Using LDA in CP2K, we calculate the minimum direct gap of 11 crystals that contain oxygen one after the other until one of them comes within 0.2 eV of 1.9 eV. We start from results that are already available. Earlier calculations give the following values of formation energy for the candidates.

| candidate | structure | formation energy (eV/atom) |
|---|---|---|
| CdSn3O4 | C2/m | -1.1761 |
| MgAg2C2O6 | R-3 | -1.4675 |
| AlPO4 | Pnma | -2.8720 |
| ZrSO | P2_13 | -2.8538 |
| YAlO3 | I4/mcm | -3.6905 |
| KBi4IO6 | P6/mmm | -1.0873 |
| SiO2 | I4_1/amd | -2.9617 |
| Al2GaInO6 | Cm | -2.5962 |
| MgSnO2 | Cm | -1.9384 |
| Sc4GeO8 | C2/m | -3.3874 |
| Y2GaInO6 | P-6m2 | -2.9394 |

In crystals that contain oxygen, as earlier results show, the minimum direct gap mostly decreases as the formation energy becomes higher. This served as our guide in the search.

For SiO2, the first candidate, the calculated minimum direct gap is 7.2 eV. The result is above the target. We therefore pick KBi4IO6, whose formation energy is higher at -1.0873 eV/atom, and obtain 1.8 eV. This is within the tolerance of the target value, so this crystal is the one we wanted and no further candidates need to be checked.